Target for MgTe (rock salt): uniaxial stress of 1.7 GPa, tolerance 0.2 GPa. The setting varied is strain along [111] under uniaxial stress. Calculations use r2SCAN+D3(BJ)+SOC in the unnamed code. The available settings are -2, -1, +1 and +2 %, and no others can be run.

At -1 % the result is -0.9 GPa. Current result: too low. Because more stretching needs more tensile stress, +2 % is the setting to try next. The run gives 1.7 GPa. The target is met within tolerance after two runs. No further runs.